Adjustment of share of Se replaced by Te to obtain a given Poisson's ratio in PbSe (rock salt)

For PbSe (rock salt), the share of Se replaced by Te is sought at which the Poisson's ratio equals 0.250, with a tolerance of 0.001. The values are obtained from calculations with LDA in SIESTA. The set of permitted settings comprises 0, 25, 50, 75 and 100 % and nothing beyond these.

The search begins at 0 %, where the result is 0.269. The search began at the edge of the range of settings, where the computed value proved too high. All remaining candidates lie on a single side, and among them 25 % is examined next, with a result of 0.267. The last run approached the target but did not reach it. Continuing in the same direction, a calculation at 75 % returns 0.258. The last step went in the right direction but not far enough. The next run is therefore made at 100 %, further along, and gives 0.250. The result is therefore close enough to the target of 0.250, and the search ends after four runs.